**Searching crystals of space group R-3c for a target band gap**

Which of these 15 crystals of space group R-3c has a band gap of 1.7 eV, within 0.2 eV? We find out by running PW91 in GPAW on one candidate at a time. The geometry comes from another method: we relax each crystal structure with PBEsol before computing anything else.

We already know the mean atomic mass of every candidate, so we list it here:

| candidate | mean atomic mass (u) |
|---|---|
| CaCO3 | 20.02 |
| GaF3 | 31.68 |
| ZnCO3 | 25.08 |
| LiAsO3 | 25.97 |
| YAlSe3 | 70.56 |
| Ti2O3 | 28.75 |
| YAlO3 | 32.78 |
| LiZn3SbO6 | 38.26 |
| In2O3 | 55.53 |
| AlInO3 | 37.96 |
| ScF3 | 25.49 |
| AlGaO3 | 28.94 |
| LiBiO3 | 52.78 |
| Zn3AgSbO6 | 47.43 |
| InF3 | 42.95 |

Earlier results for crystals of space group R-3c show that those with a higher mean atomic mass mostly have a smaller band gap. We use that to pick which candidate to try.

The first candidate is LiBiO3, which gives 0.7 eV.

That is too low, so we pick a crystal with a lower mean atomic mass: Zn3AgSbO6, at 47.43 u, which gives 0.5 eV.

The result for Zn3AgSbO6 moves away from the target, against the rule of thumb, so mean atomic mass is not all that matters. We keep searching. Since we're below the target, we try LiZn3SbO6, with its lower mean atomic mass of 38.26 u. It gives 1.6 eV.

This crystal fits 1.7 eV, and the search ends here after three runs.